# Screening crystals that contain indium for a given formation energy

Which of these 12 crystals that contain indium has a formation energy of −0.0736 eV/atom, within 0.0100 eV/atom? To find out, we calculate the formation energy candidate by candidate, with revTPSS in VASP 6.6.1.

The table below summarizes the volume per atom of each candidate, taken from earlier calculations.

| candidate | volume per atom (Å³) |
|---|---|
| Al3In2As3P2 (Imm2) | 23.99 |
| AlIn4Sb5 (I-4m2) | 33.89 |
| In3AsP2 (P3m1) | 26.76 |
| YIn3N4 (Cmmm) | 13.24 |
| InSn (CsCl type) | 25.95 |
| GaInO3 (cubic perovskite) | 11.04 |
| InP (NiAs type) | 20.90 |
| AlIn4P5 (I-4m2) | 24.73 |
| AlIn3SbAsP2 (Pm) | 27.25 |
| In4BiSbP2 (Pmm2) | 31.01 |
| Al2Ga2InSb5 (Cm) | 30.19 |
| Ca3In (Fm-3m) | 32.09 |

Among crystals that contain indium, a larger volume per atom has mostly gone together with a higher formation energy in earlier results. This helps us decide which candidate to try next.

The first candidate is AlIn3SbAsP2, and its formation energy comes out as −0.1436 eV/atom. That lies below the target, so we look for a larger volume per atom. The choice is Al2Ga2InSb5, whose volume per atom is 30.19 Å³, and the result is −0.0748 eV/atom. The result lies within the tolerance, which makes this the crystal sought. No further candidates need to be checked.